Picking out one of the crystals of space group P-4m2 that contain oxygen by its refractive index

Suppose we want a crystal with a refractive index of 2.093, give or take 0.020, among 12 crystals of space group P-4m2 that contain oxygen. We calculate the refractive index of the candidates one by one with PBEsol, using VASP. Earlier calculations already give the band gap of each candidate, as listed in the following table.

\begin{tabular}{lr}
\hline
candidate & band gap (eV) \\
\hline
ZrHf3O8 & 4.332 \\
ZrTiO4 & 2.369 \\
YNbO4 & 1.654 \\
ZrHfSn2O8 & 3.206 \\
Hf3SnO8 & 2.610 \\
Zr3HfO8 & 4.074 \\
ZrHfGe2O8 & 3.050 \\
HfSnO4 & 1.860 \\
HfTiO4 & 2.372 \\
ScNbO4 & 1.825 \\
YTaO4 & 2.318 \\
ZrHfSi2O8 & 3.396 \\
\hline
\end{tabular}

Among crystals of space group P-4m2 that contain oxygen, earlier results show that the refractive index is mostly lower when the band gap is larger. This guided which candidate we tried. Our first choice is HfSnO4, with a calculated refractive index of 2.292. Since we are above the target, we look for a larger band gap. For Hf3SnO8 it is 2.610 eV, and the result is 2.273. We need to bring the value down, so the next crystal should have a larger band gap. We pick ZrHfSn2O8 (3.206 eV) and get 2.049. From a linear estimate based on the last two results, a band gap of about 3.089 eV should reach the target. The best match left is ZrHfGe2O8, at 3.050 eV, which gives 2.079. This is the crystal we were looking for, so the search ends here after four runs.